# Finding the pressure that gives AlNi (CsCl type) a chosen lattice parameter a

Which pressure gives AlNi (CsCl type) a lattice parameter a of 2.85 Å, within 0.01 Å? We answer this with r2SCAN calculations in GPAW. Runs are available at 0, 4, 8 and 12 GPa and at no other setting, so the answer must be one of these.

At 8 GPa, our first run yields 2.83 Å. So far the result is too low. We know that pressure usually shortens the lattice parameters. This points us to 4 GPa, and the run there gives 2.85 Å. That value lies close enough to the target, 2.85 Å, and we stop after two runs.